**Locating the biaxial strain in the (001) plane at which SiGeO4 (C222_1) reaches a set density**

For SiGeO4 (C222_1), we look for the biaxial strain in the (001) plane at which the density equals 3.071 g/cm³ to within 0.009 g/cm³. Each run uses PBEsol in Quantum ESPRESSO. Runs are possible only at 0, +1, +2 and +3 %, so the answer is limited to these settings.

At +2 %, the first result is 3.015 g/cm³.

The value so far is too low. Since stretching a crystal usually lowers its density, the next run moves to +1 %. It gives 3.074 g/cm³.

That meets the target of 3.071 g/cm³ within the tolerance. The search ends after two runs.

Exactly 3.071 g/cm³ would occur at about +1.05 %, interpolated between the runs.